Using HSE06 in VASP 6.6.1, I searched for the strain along a shortest lattice vector under uniaxial stress at which Ga2SeS (single layer) has a minimum direct gap of 3.043 eV, to within 0.010 eV. The geometries come from an earlier relaxation with PBE. The available runs cover -1, 0, +1 and +2 % and nothing in between.

The first run, at +1 %, gives 2.954 eV. That is too low, and one run does not tell me which way to go, so I try +2 % next. It gives 2.860 eV. Drawing a straight line through the last two results puts the target at about +0.1 %. At 0 %, the nearest setting I can use, the result is 3.047 eV. This lies close enough to the target of 3.043 eV, and I stopped after three runs.

All runs described above are listed below in the order I made them.

| strain (%) | minimum direct gap (eV) |
|---|---|
| 1 | 2.954 |
| 2 | 2.860 |
| 0 | 3.047 |